Pressure needed for a target volume per atom in Zr2TiPb3O9 (Amm2)

At which pressure does the volume per atom of Zr2TiPb3O9 (Amm2) reach 13.712 Å³, within 0.030 Å³? Calculations with PET-MAD-S 1.6 in UPET answer this. The data set covers 0, 2, 4 and 6 GPa and no other settings.

We start at 0 GPa. This gives 13.934 Å³.

The value so far is too high. Since pressure lowers the volume per atom, the next run uses 2 GPa. It gives 13.723 Å³. This is close enough to 13.712 Å³. The search is complete.